Here's a search through 9 crystals of three elements for a band gap of 4.1 eV (tolerance 0.2 eV). Each band gap is an HSE06 calculation in VASP, done one candidate at a time. Structural relaxation was done separately, with r2SCAN, before any of these values were calculated. The mean atomic mass is already known for every candidate:

```
candidate  structure  mean atomic mass (u)
ZrHf2N2          R3m                 95.24
ScTaO4          Cmmm                 48.32
TlCuTe2        P-4m2                130.78
YAgS2           P3m1                 65.22
TiWSi4        P4/nmm                 57.34
Ga2SeS2         Imm2                 56.51
Zn3CdO4         Pmm2                 46.57
FePO4         P3_121                 25.14
Rb2Pt3S4        Fmmm                 98.27
```

Among crystals of three elements, the earlier data show mean atomic mass and band gap mostly moving in opposite directions: a higher mean atomic mass usually means a smaller band gap. The choice of candidates follows that.

First up: TiWSi4, with a band gap of 0.0 eV.

The value falls short, so the search moves to a lower mean atomic mass. FePO4, with 25.14 u, comes out at 4.0 eV.

It's within the tolerance, so this is the one. Total: two runs.